### Searching among films with (10-10) faces that contain iron for a prescribed density of states near the Fermi level

To identify which of 11 films with (10-10) faces that contain iron reaches a density of states near the Fermi level of 1.284 states/eV per atom within 0.020 states/eV per atom, the density of states near the Fermi level is calculated candidate by candidate with PBEsol as implemented in the unnamed plane-wave code.

The following table lists the candidates together with their mean nearest-neighbour distance, taken from earlier calculations.

\begin{tabular}{lrrr}
\hline
candidate & crystal structure & film & mean nearest-neighbour distance (Å) \\
\hline
MnFe2(10-10) & P-3m1 & 13.6 Å & 2.36 \\
Fe2Co3Ge(10-10) & P-3m1 & 10.3 Å & 2.36 \\
FeSn(10-10) & P6/mmm & 7.5 Å & 2.59 \\
FeCo8Ni3(10-10) & P-31m & 3.7 Å & 2.31 \\
Cr3Fe4Ni2(10-10) & – & 10 Å, Ni at the surface & 2.36 \\
CrFe2(10-10) & P-3m1 & 6.9 Å & 2.35 \\
FeNi(10-10) & R-3m & 5.7 Å & 2.41 \\
HfFeGe(10-10) & P-62m & 11.2 Å & 2.51 \\
RbFeCl3(10-10) & P6\_3/mmc & 12.2 Å & 2.61 \\
FeRu4(10-10) & – & 12 Å, Fe at the surface & 2.57 \\
FePd(10-10) & R-3m & 6.2 Å & 2.51 \\
\hline
\end{tabular}

Earlier results indicate that, within films with (10-10) faces that contain iron, the density of states near the Fermi level mostly falls as the mean nearest-neighbour distance rises: those with a larger mean nearest-neighbour distance have a lower density of states near the Fermi level. The search was directed on this basis.

For Cr3Fe4Ni2(10-10), the first crystal calculated, the density of states near the Fermi level comes out as 1.260 states/eV per atom. The value is too low, and CrFe2(10-10), having a smaller mean nearest-neighbour distance of 2.35 Å, is therefore examined. It gives 1.290 states/eV per atom. The target of 1.284 states/eV per atom is reached within the tolerance, and the search was completed after two runs with this crystal.